# Matching a target minimum direct gap within crystals of three elements

The aim was to identify which of 15 crystals of three elements had a minimum direct gap of 1.797 eV within 0.100 eV. Candidates were calculated one after the other with LDA in GPAW 26.7.0. The crystal structures had been relaxed with r2SCAN before these calculations. The table below gives the known mean atomic mass of each candidate.

| candidate | structure | mean atomic mass (u) |
|---|---|---|
| Bi2TeO6 | Cmce | 71.28 |
| Rb2PtCl6 | Fm-3m | 64.30 |
| CuSbS2 | Pnma | 62.36 |
| GaInN2 | Pna2_1 | 53.14 |
| LaCuS2 | R-3m | 66.64 |
| ZrTiO4 | R-3m | 33.85 |
| AlBP2 | P3m1 | 24.93 |
| Zn3Te2Se | P3m1 | 88.39 |
| ScGaO3 | P6_3/mmc | 32.54 |
| Si5GeN8 | Cc | 23.22 |
| CsMnI3 | P6_3/mmc | 113.71 |
| ScAl5N6 | P-4m2 | 21.99 |
| CaSeO4 | Cmcm | 30.51 |
| NaNbO3 | R-3 | 32.78 |
| Ba3PtO4 | I4/mmm | 83.88 |

Earlier results for crystals of three elements showed that those with a higher mean atomic mass mostly had a smaller minimum direct gap. This trend guided the choice of candidates.

The calculation for Zn3Te2Se, the first candidate, yielded 0.354 eV.

To raise the result, we selected GaInN2, whose mean atomic mass of 53.14 u was lower, and obtained 0.682 eV.

As the result was too low, CaSeO4 followed, with a lower mean atomic mass of 30.51 u. It gave 4.250 eV.

The result exceeded the target, so a candidate with a higher mean atomic mass was calculated next. For ZrTiO4, with 33.85 u, the result was 1.769 eV.

This value fell within the tolerance, so the crystal was accepted and the search was concluded.